For TiSe2 (CdI2 type), we looked for the pressure at which the maximum zone-centre phonon frequency without LO shift was 317 cm⁻¹, give or take 2 cm⁻¹. We ran PBE+D3(BJ) in VASP at one setting after another. We could only run calculations at 0, 1.5, 3 and 4.5 GPa, so we limited the search to these settings.

The first run, at 0 GPa, gave 313 cm⁻¹.

We had started at one end of the range, and the result there was already too low. Because no setting lay further out on that side, the search could only continue in the other direction. The next run used 1.5 GPa and returned 322 cm⁻¹. The search finished with no match. Between the neighbouring settings 0 GPa and 1.5 GPa the result passed through the target of 317 cm⁻¹, but neither run came within the tolerance. The closer of the two was 0 GPa, which gave 313 cm⁻¹. A straight line through both results reached the target at about 0.7 GPa.